AlGa3In2N6 (Cm): finding the biaxial strain in the (100) plane that gives a chosen density

At which biaxial strain in the (100) plane does the density of AlGa3In2N6 (Cm) come to 6.000 g/cm³, within 0.010 g/cm³? I answered this with PBEsol calculations in VASP. The settings are limited to -1.5, -0.75, 0, +0.75 and +1.5 %, so any run has to use one of them.

At 0 %, the first run gave 6.068 g/cm³. The value so far is too high. Since stretching a crystal usually lowers its density, I moved to +1.5 %, which gave 5.934 g/cm³.

A straight line through the last two runs reaches the target at about +0.76 %. The nearest setting available is +0.75 %, and it gave 6.000 g/cm³. Since this lies within the tolerance, no further runs were needed. The search took three runs in total.